# Determination of the biaxial strain in the (0001) plane at which LaLuSO2 (P3m1) attains a given maximum zone-centre phonon frequency without LO shift

For LaLuSO2 (P3m1), the maximum zone-centre phonon frequency without LO shift depends on the biaxial strain in the (0001) plane. The aim is to find the setting that gives 684.4 cm⁻¹ within a tolerance of 0.7 cm⁻¹, and SevenNet-l3i5 calculations in SevenNet 0.13.0 are used for this. The settings at which a calculation may be performed are restricted to -1.5, -0.75, 0, +0.75 and +1.5 %.

A first run is made at +0.75 %, and a value of 681.0 cm⁻¹ is obtained. A value below the target is obtained, and a second point is needed to see the trend. At -0.75 %, the result is 674.2 cm⁻¹. A straight line through the last two runs reaches the target at about +1.50 %. The nearest available setting is +1.5 %, which gives 684.3 cm⁻¹. The result agrees with the target within the tolerance, so the search is stopped after three runs.